At which share of Fe replaced by Pt does the lattice parameter a of Fe5CoRh4 (P4/m) reach 6.64 Å, within 0.01 Å? Calculations with PBE in VASP answer this. We can run at 0, 6.67, 10 and 20 % and at no other setting.

The run at 10 % comes first and gives 6.71 Å.

The value is too high. With only one point, the direction is unclear, so we try 0 %, which gives 6.64 Å. That is within tolerance, so no further run is needed. The search took two runs.